Question: which of 13 crystals of space group Pmm2 has a density of 11.7 g/cm³, within 0.3 g/cm³? Density was calculated one candidate at a time with PBE in CP2K. The mean atomic mass of each candidate is already known:

\begin{tabular}{lr}
\hline
candidate & mean atomic mass (u) \\
\hline
YCuSO & 50 \\
ZrHf3CN3 & 85 \\
ZnPbSbP & 106 \\
SnPbSe2 & 121 \\
LaTaPb2O6 & 83 \\
ZrSiSnC & 63 \\
GeSnPbC & 103 \\
Zr2NbVSi4 & 55 \\
Ta3Nb3Sn2 & 132 \\
Zr4SiGe3 & 76 \\
CsAlTeS & 80 \\
KTiSeO & 45 \\
KYPt2Sb2 & 127 \\
\hline
\end{tabular}

For crystals of space group Pmm2, previous results show a trend: higher mean atomic mass, mostly higher density. The choice of candidates follows it. I started with Zr4SiGe3. Result: 5.9 g/cm³. Since the value is too low, a higher mean atomic mass is needed. Ta3Nb3Sn2, with 132 u, gives 11.6 g/cm³. This crystal meets the target within the tolerance. Total: two runs.